Here are 10 crystals of space group Cm. We want one whose minimum direct gap comes to 0.641 eV, within 0.100 eV. Candidates are calculated one after another with PBE+D3(BJ) in SIESTA 5.4.2. Before these calculations, the structures had already been relaxed with PBE.

Before any calculation, the mean atomic mass of every candidate is at hand:

| candidate | mean atomic mass (u) |
|---|---|
| SiGeN2O | 29 |
| Sb4Te5Se | 120 |
| Al4SbAsP2 | 46 |
| Ga2InN3 | 49 |
| Ca4LiGaAs4 | 54 |
| Al3BP4 | 27 |
| Ga3AlAs4 | 67 |
| Na4SiGeO6 | 24 |
| GaInS3 | 56 |
| Al2GaN3 | 28 |

For crystals of space group Cm, the mean atomic mass and the minimum direct gap tend to move in opposite directions. Earlier results show that a higher mean atomic mass mostly means a smaller minimum direct gap. The search follows that hint. Starting with Al3BP4, we get 0.853 eV. That is too high, so the next candidate should have a higher mean atomic mass. The choice is SiGeN2O, whose mean atomic mass is 29 u. It gives 3.786 eV. The guide misleads here. The result for SiGeN2O moved away from the target, showing that the mean atomic mass is not everything. We keep going. Since the result exceeds the target, the next choice is Ga3AlAs4, whose mean atomic mass of 67 u is higher. It yields 0.542 eV. This crystal matches 0.641 eV closely enough. The search is over.